Calculations with r2SCAN+D3(BJ) in VASP, done for one candidate at a time, are used to find which of 10 crystals of 5 elements has an effective electron mass of 0.104 mₑ, within 0.020 mₑ. Geometries come from an earlier relaxation with r2SCAN.

From earlier calculations, the band gap of every candidate is already known, as listed below.

| candidate | band gap (eV) |
|---|---|
| ZnCu2SnSeS3 (C2) | 0.404 |
| CdAg2HgAs2S6 (P1) | 1.645 |
| RbCdCO3F (P-6m2) | 2.383 |
| ZnGa2In2CdO8 (Pm) | 1.467 |
| AlGaInSbAs2 (C2) | 0.520 |
| RbCaCO3F (P-6m2) | 4.962 |
| MgZnGa2In2O8 (Pm) | 2.160 |
| GaInH6N2F6 (Cm) | 5.587 |
| RbZnCO3F (P-6m2) | 1.679 |
| ZnAg2HgAs2S6 (P1) | 1.769 |

Among crystals of 5 elements, a larger band gap has mostly gone with a larger effective electron mass in earlier results, and the search uses this as a guide. Starting with RbZnCO3F, the calculation gives 0.409 mₑ. Since the result is too high, the next candidate has a smaller band gap. ZnCu2SnSeS3, with 0.404 eV, gives 0.092 mₑ. With this crystal found, the search is complete after two runs.